# A screen of crystals of three elements for a desired transverse speed of sound

Which of 13 crystals of three elements reaches a transverse speed of sound of 3.60 km/s, within 0.10 km/s? To answer this, the transverse speed of sound is calculated with PET-MAD-S 1.6 in UPET 0.3.1, one candidate after another.

Previous calculations supply the mean nearest-neighbour distance of all candidates considered here, which are listed in the following table.

| candidate | structure | mean nearest-neighbour distance (Å) |
|---|---|---|
| Hf4Si3Ge | P2/m | 2.7019 |
| ZrW3O8 | P1 | 2.0152 |
| MgCd4Se5 | I-4m2 | 2.6301 |
| Mg3Se2S | P-3m1 | 2.6840 |
| Li3SI | R3 | 2.5156 |
| AlGa2N3 | I-4m2 | 1.9204 |
| W2SiGe | P-6m2 | 2.5160 |
| Si4Ge5Sn | I-4m2 | 2.4344 |
| Ag2AuPd | Pmm2 | 2.8320 |
| Sr3SbN | Pm-3m | 2.8033 |
| TaNb3C4 | Pm-3m | 2.2428 |
| K4Se3S3 | P1 | 2.6009 |
| Ta2VN3 | P-6m2 | 2.1654 |

The choice of candidates is guided by earlier results for crystals of three elements, in which the transverse speed of sound is mostly lower where the mean nearest-neighbour distance is larger. Starting with Si4Ge5Sn, the calculation gives a transverse speed of sound of 3.09 km/s. With the value too low, the next choice is TaNb3C4, which has a smaller mean nearest-neighbour distance of 2.2428 Å and gives 3.64 km/s. With this result, the crystal in question is identified as the one that was sought, after two runs in total.